A surface energy of 1.25 J/m², within 0.10 J/m², is looked for among 15 films with (010) faces. Candidates are calculated singly with PBE in CP2K.

For reference, mean nearest-neighbour distance is listed below for all candidates, taken from calculations made earlier.

| candidate | crystal structure | film | mean nearest-neighbour distance (Å) |
|---|---|---|---|
| PdPtSi2(010) | Pmn2_1 | 11.1 Å | 2.4345 |
| NbMo5(010) | Cmmm | 4.5 Å | 2.5652 |
| HfWO4(010) | Cmmm | 3.5 Å | 1.9911 |
| Ti2NbN3(010) | Immm | 8.6 Å | 2.0878 |
| NbWO4(010) | Cmmm | 14.1 Å | 1.9716 |
| CoNiSi2(010) | Pmc2_1 | 5.8 Å | 2.2315 |
| KYC4(010) | C2/m | 3.9 Å | 1.7415 |
| PtIr3(010) | Pmmn | 7.7 Å | 2.6759 |
| MoSiGe(010) | Cmmm | 8.1 Å | 2.5640 |
| ZrTiSi2(010) | P2_1/m | 3.7 Å | 2.5367 |
| TiAl3CuPt(010) | Amm2 | 5.5 Å | 2.6265 |
| NbW2(010) | Fmmm | 6.8 Å | 2.7352 |
| TiGeO4(010) | Cmmm | 6.4 Å | 1.8624 |
| TaWN2(010) | Pmc2_1 | 11.7 Å | 2.1583 |
| AlAgSeS(010) | Cc | 4.1 Å | 2.3440 |

The candidates were chosen with the help of a trend seen in earlier results for films with (010) faces: where the mean nearest-neighbour distance is larger, the surface energy is mostly higher as well. CoNiSi2(010) is calculated first, and its surface energy comes out as 3.00 J/m². Too high a value is found, so the search moves to a smaller mean nearest-neighbour distance. For KYC4(010), with 1.7415 Å, 0.46 J/m² is obtained. Fitting a straight line to the last two results gives a mean nearest-neighbour distance of about 1.8939 Å. So TiGeO4(010) is next, at 1.8624 Å. Its result is 0.60 J/m². The value lies below the target, and a candidate with a larger mean nearest-neighbour distance is taken: Ti2NbN3(010) (2.0878 Å), which gives 1.32 J/m². This crystal matches the target of 1.25 J/m² within the tolerance and is taken as the result of the search.